**Search for the pressure that gives AlB3PN3 (Imm2) a target lattice parameter b**

At which pressure does AlB3PN3 (Imm2) have a lattice parameter b of 5.91 Å? A deviation of up to 0.03 Å is accepted. The search uses GFN1-xTB calculations run in tblite 0.8.0. No runs can be made at settings other than 0, 1.5, 3, 4.5 and 6 GPa.

The first run is made at 0 GPa. It gives 6.15 Å. The last result was too high. It follows from physics that pressure usually shortens the lattice parameters. The search accordingly proceeds to 1.5 GPa. The run gives 5.93 Å. This matches the target of 5.91 Å closely enough. The search ends.